Among 10 crystals of three elements, we seek one with a band gap of 6.3 eV ± 0.1 eV, computing candidates in turn with RS-DDH using the unnamed code. The underlying crystal structures were obtained by relaxation with r2SCAN. Already known for all candidates is the mean atomic mass, shown below.

```
candidate         structure  mean atomic mass (u)
InCuO2                 R-3m                  52.6
NbInO4                 P2/c                  45.3
MgSnO3                 Cmcm                  38.2
MgAl2O4              spinel                  20.3
MgGeO3                 Cmcm                  29.0
YCuO2                  R-3m                  46.1
BaSnO3     cubic perovskite                  60.8
CaTiO3                  R-3                  27.2
ZnGeO3                  R-3                  37.2
CuBS2                 I-42d                  34.6
```

Guided by earlier results, in which crystals of three elements with a higher mean atomic mass mostly show a smaller band gap, the search proceeds accordingly.

1. First, BaSnO3 is calculated: 3.1 eV.
2. This is too low, so a crystal with a lower mean atomic mass follows: MgSnO3 (38.2 u), giving 4.6 eV.
3. Since the value lies below the target, we turn to CaTiO3, whose mean atomic mass is lower at 27.2 u. It gives 6.0 eV.
4. The result falls short of the target. Next is MgAl2O4, with a lower mean atomic mass of 20.3 u, which yields 8.8 eV.

The search ends without a match. The results so far and the guiding rule place the wanted mean atomic mass between 20.3 u and 27.2 u, but no untried candidate falls in this interval. The closest result is that of CaTiO3, at 6.0 eV.